Goal: find the pressure that gives Mn (bcc) a lattice parameter a of 2.8023 Å, to within 0.0030 Å. Method: MACE-MPA-0 in MACE. The setting is limited to a fixed set. It can take 0, 3, 6 and 9 GPa, and nothing in between.

Starting at 3 GPa gives 2.7797 Å. The value so far is too low. Since pressure usually shortens the lattice parameters, the next setting is 0 GPa. It gives 2.8012 Å. The tolerance is met, and no further run is needed.